## Search among crystals of space group P6/mmm that contain fluorine for a given volume per atom

This memo covers a search through 10 crystals of space group P6/mmm that contain fluorine for a volume per atom of 16.93 Å³, with a tolerance of 1.00 Å³. I run PBE calculations in the unnamed plane-wave code on one candidate at a time. The mean atomic mass of each candidate is known in advance, as listed here.

```
candidate  mean atomic mass (u)
K2F                       32.40
TiBr2F                    56.67
SiC2F                     17.78
Cs3LaF2                   95.94
Ge2F3                     40.45
Zn2BF                     40.14
Be3CdF2                   29.57
Si2F3                     22.63
Lu3F2                    112.58
Hf5F                     151.91
```

For crystals of space group P6/mmm that contain fluorine, earlier results link a higher mean atomic mass to a larger volume per atom in most cases. That guided which candidate I took.

For Cs3LaF2, the first candidate, I get 38.11 Å³. The value lies above the target, which points to a lower mean atomic mass. The next candidate is SiC2F, with 17.78 u, and it yields 10.29 Å³. Linear estimate from the last two results: a mean atomic mass of about 36.44 u. Nearest remaining candidate: Zn2BF, with 40.14 u. Result: 13.98 Å³. A straight line through the last two points gives a target mean atomic mass of roughly 58.02 u. Among those left, TiBr2F is closest at 56.67 u, and its result is 27.31 Å³. The straight line through the last two results meets the target near a mean atomic mass of 43.80 u, so I ran Ge2F3, whose mean atomic mass of 40.45 u is the closest left. It gives 20.68 Å³. Search status: ended without a candidate. The guiding rule, applied to the results so far, places the wanted mean atomic mass between 40.14 u and 40.45 u. None of the candidates I have not yet tried lies in that window. For reference, the closest value I obtained was 13.98 Å³, for Zn2BF.